# Selecting crystals that contain caesium by band gap

Target: a band gap of 0.4 eV (within 0.1 eV) among 10 crystals that contain caesium. Candidates are calculated one at a time with rev-vdW-DF2 using CP2K 2026.2.

For every candidate the mean atomic mass is available beforehand:

\begin{tabular}{lrr}
\hline
candidate & structure & mean atomic mass (u) \\
\hline
Cs2GeSnBr2Cl4 & I4/mmm & 75.88 \\
CsRbCd2Br6 & Fm-3m & 92.26 \\
Cs2SnPbBr2Cl4 & I4/mmm & 89.33 \\
CsSnI2Br & P4/mmm & 117.06 \\
Cs4Sn4BrCl11 & Pm & 73.82 \\
Cs2PtCl6 & Fm-3m & 74.84 \\
Cs2Sn2Br5Cl & Pmc2\_1 & 93.82 \\
CsRbPdBr5Cl & Imm2 & 84.42 \\
CsLiCl2 & P4/nmm & 52.69 \\
CsRbTlSbCl6 & F-43m & 75.72 \\
\hline
\end{tabular}

Earlier results for crystals that contain caesium show that those with a higher mean atomic mass mostly have a smaller band gap. This trend guides the choice of candidates, and it applies only to crystals that contain caesium. The search begins with Cs2Sn2Br5Cl, whose band gap comes out at 2.5 eV. Above target, so a higher mean atomic mass is needed. CsSnI2Br, at 117.06 u, gives 0.5 eV. The value lies within the tolerance, so this crystal is the answer to the search.